Which of 13 films with (11-20) faces has an ionisation energy of 5.389 eV within 0.060 eV? Candidates calculated in turn with vdW-DF-cx using SIESTA. Before the runs, all structures had been relaxed with PBEsol.

Known values of band gap from previous calculations, per candidate:

```
candidate          crystal structure                     film  band gap (eV)
Ga2PN(11-20)                     R3m                    3.5 Å            2.5
CdPbSeS(11-20)                   R3m                    4.1 Å            1.9
MgZn2CdS4(11-20)                 R3m                    3.9 Å            3.1
AlInO3(11-20)                    R3c                   10.3 Å            1.8
AlAuTe2(11-20)                   R3m                    4.5 Å            2.0
Y2SO2(11-20)                   P-3m1                    3.8 Å            2.7
Hf2TiSi3C6(11-20)                  –  10 Å, Ti at the surface            0.5
InAgO2(11-20)                   R-3m                    8.2 Å            0.5
GaInSb2(11-20)                   R3m                    8.9 Å            0.7
GaBSbN(11-20)                   P3m1                    3.4 Å            1.5
B2PN(11-20)                      R3m                    5.8 Å            1.1
AlGa4P5(11-20)                   R3m                    7.7 Å            1.2
Ga2BiAs(11-20)                   R3m                    4.2 Å            1.2
```

Previous results for films with (11-20) faces: larger band gap, mostly higher ionisation energy. Used to order the candidates.

Began with Ga2BiAs(11-20), which gives 4.654 eV. This is too low, so the next candidate has a larger band gap: AlAuTe2(11-20), with 2.0 eV. It gives 5.330 eV. That meets the target of 5.389 eV, so this crystal is the one looked for. Stopped after two runs.